We want to find the biaxial strain in the (100) plane at which AuPdSn8 (C222) has a density of 8.866 g/cm³, give or take 0.030 g/cm³. To find it, we run PET-OMAD-S calculations in UPET 0.3.1. The available settings are limited to -3, -1.5, 0, +1.5 and +3 %.

We start at +1.5 % and get 8.490 g/cm³.

Our current value is too low, and stretching a crystal usually lowers its density. The search therefore moves to 0 %, which gives 8.626 g/cm³.

A straight line through the last two runs reaches the target at about -2.6 %. The nearest setting available is -3 %, which gives 8.886 g/cm³.

The result falls within the tolerance, so the search is finished after three runs.